The task is to find which of 9 crystals of space group R-3 has a reflectance at 589 nm of 31 %, within 1 %. We calculate the reflectance at 589 nm one candidate at a time with PBEsol in VASP 6.6.1.

Earlier calculations supply the band gap for every candidate. The table collects these values.

<table>
<tr><th>candidate</th><th>band gap (eV)</th></tr>
<tr><td>LiVO3</td><td>2.58</td></tr>
<tr><td>La2ScAlO6</td><td>4.39</td></tr>
<tr><td>VCuO3</td><td>0.65</td></tr>
<tr><td>La2AlInO6</td><td>4.14</td></tr>
<tr><td>VAuO3</td><td>0.44</td></tr>
<tr><td>VAgO3</td><td>1.30</td></tr>
<tr><td>La2AlGaO6</td><td>4.30</td></tr>
<tr><td>MgSiO3</td><td>6.02</td></tr>
<tr><td>Ba2TaBiO6</td><td>2.45</td></tr>
</table>

The choice draws on earlier results for crystals of space group R-3: where the band gap is larger, the reflectance at 589 nm is mostly lower.

The search begins with La2AlGaO6. Its reflectance at 589 nm comes out at 15 %.

Too low. The next choice is Ba2TaBiO6, with a smaller band gap of 2.45 eV, and it returns 20 %.

Below target. Next comes VCuO3, with a smaller band gap (0.65 eV), and the result is 56 %.

A straight line through the last two results puts the target at a band gap of about 1.90 eV. The closest remaining candidate is VAgO3, at 1.30 eV, and it gives 40 %.

The search ends without a match. The results so far and the search rule put the wanted crystal at a band gap between 1.30 eV and 2.45 eV, but no untried candidate falls in that range. The closest result belongs to VAgO3, at 40 %.